This search looks for the strain along [0001] under uniaxial stress that gives BiFeO3 (R3c) a density of 8.70 g/cm³, within 0.01 g/cm³. All runs use PBEsol in VASP. The available settings are -2, -1, 0, +1 and +2 %. No others can be run.

Run 1, at 0 %: 8.59 g/cm³.

The value so far is too low. It is known that stretching a crystal usually lowers its density. So the next setting is -2 %. It gives 8.70 g/cm³.

The value is within the tolerance. The target was 8.70 g/cm³. Runs made: two runs.